To identify which of 12 crystals that contain indium had a Debye temperature of 205.9 K within 20.0 K, the candidates were calculated individually with PET-OMat-S in UPET. Earlier calculations had already provided the volume per atom for each candidate, as shown below.

| candidate | volume per atom (Å³) |
|---|---|
| Al2Ga3InN6 (P31m) | 11.96 |
| Sc2Ga3InN6 (Pm) | 10.95 |
| GaIn2As2N (Cm) | 22.42 |
| InNi (CsCl type) | 15.59 |
| ScAl2In2N5 (C2/m) | 10.95 |
| AlIn2Sb2P (P3m1) | 30.88 |
| VInGeC (R3m) | 19.48 |
| In4As2PN (Cm) | 24.95 |
| Sc3AlInN5 (C2/m) | 11.23 |
| ZnIn2S4 (Ama2) | 25.04 |
| Ga2InSb2As (Imm2) | 29.78 |
| Ga2InSb3 (P6_3mc) | 32.24 |

Earlier results for crystals that contain indium showed that those with a larger volume per atom mostly had a lower Debye temperature, and this guided the choice of candidates.

The search began with Ga2InSb2As, which gave a Debye temperature of 237.1 K. As the value exceeded the target, the next candidate was AlIn2Sb2P, whose volume per atom was larger at 30.88 Å³. The result was 233.6 K. To lower the result, a candidate with a larger volume per atom was selected, namely Ga2InSb3 (32.24 Å³). It gave 214.4 K. The search concluded with Ga2InSb3, whose value of 214.4 K met the target.